The search seeks, among 12 crystals of space group R-3m, one with a band gap of 1.56 eV to within 0.06 eV, calculating each candidate in turn with LDA in PySCF. Before these calculations, the structures were relaxed with PBEsol. Each candidate's mean atomic mass, known in advance, is given below.

| candidate | mean atomic mass (u) |
|---|---|
| SiGe5N8 | 35.9 |
| AgAuCl2 | 93.9 |
| Sb | 121.8 |
| Ba2PCl | 85.3 |
| Ba2AsCl | 96.3 |
| RbScS2 | 48.6 |
| Ba2N | 96.2 |
| AlPt | 111.0 |
| Ba2NCl | 81.0 |
| Ba2SbCl | 108.0 |
| Ca2PI | 59.5 |
| AlCo | 43.0 |

The choice is guided by earlier results for crystals of space group R-3m, in which the band gap is mostly smaller where the mean atomic mass is higher.

For Ba2PCl, the first candidate, the band gap comes out as 1.23 eV. Too low, so the search turns to a lower mean atomic mass, choosing Ba2NCl (81.0 u), which gives 1.04 eV. The result for Ba2NCl moved away from the target, against the rule of thumb, so mean atomic mass is not the only factor. Since the value is too low, Ca2PI follows, with its lower mean atomic mass of 59.5 u. The result is 1.53 eV. This crystal is therefore the one sought, and the search ends.